This search looks for a crystal with an electron affinity of 4.623 eV, within 0.100 eV, among 12 films with (010) faces that contain nitrogen. The electron affinity is calculated with r2SCAN in GPAW 26.7.0, one candidate at a time.

Earlier calculations provide the starting data. The table lists the band gap for each candidate.

| candidate | crystal structure | film | band gap (eV) |
|---|---|---|---|
| ScInN2(010) | Pmmn | 9.2 Å | 1.733 |
| Al3AsPN(010) | Imm2 | 5.5 Å | 0.252 |
| CsCN(010) | Amm2 | 8.6 Å | 5.002 |
| KSeCN(010) | Pbcm | 16.7 Å | 4.187 |
| Si2GeN4(010) | P2_1/m | 5.9 Å | 1.978 |
| Al2AsN(010) | Cm | 7.1 Å | 0.917 |
| GeSnN2(010) | Ima2 | 11.5 Å | 0.802 |
| MgSiN2(010) | Pna2_1 | 9.7 Å | 3.507 |
| Ge2SiN4(010) | P2_1/m | 7.6 Å | 1.329 |
| KCSN(010) | Pbcm | 13.1 Å | 4.625 |
| InAlN2(010) | Cm | 8.3 Å | 1.399 |
| LuScAlN3(010) | Imm2 | 4.5 Å | 1.482 |

In earlier results for films with (010) faces that contain nitrogen, the band gap and the electron affinity mostly move in opposite directions. Candidates with a larger band gap are therefore expected to have a smaller electron affinity. This guides the choice.

The first calculation is for KCSN(010). The electron affinity is 1.581 eV.

The target is higher than this result. The next choice is Al2AsN(010), whose band gap is smaller, at 0.917 eV. It gives 3.672 eV.

The value is too low. Al3AsPN(010) is calculated next, because its band gap of 0.252 eV is smaller. The result is 4.561 eV.

Its result matches the target of 4.623 eV within the tolerance. This crystal is the one sought.